At which thickness of a film with (101) faces does the minimum direct gap of GeO2 (rutile) reach 4.173 eV, within 0.090 eV? This is determined by calculations with r2SCAN in the unnamed code. Runs are possible only at the following settings: 4.8, 7.3, 9.7 and 12.1 Å.

Starting at 12.1 Å, a value of 2.489 eV is found. The first run was made at an end of the available range and gave a value that was too low, so only settings on one side remain. 9.7 Å was run next and gave 2.531 eV. The last step went the right way but not far enough, so 7.3 Å is tried next. It gives 2.879 eV. Right direction, too short a step. A run further on, at 4.8 Å, gives 4.190 eV. The result lies within the tolerance of the target, so the search was ended after four runs.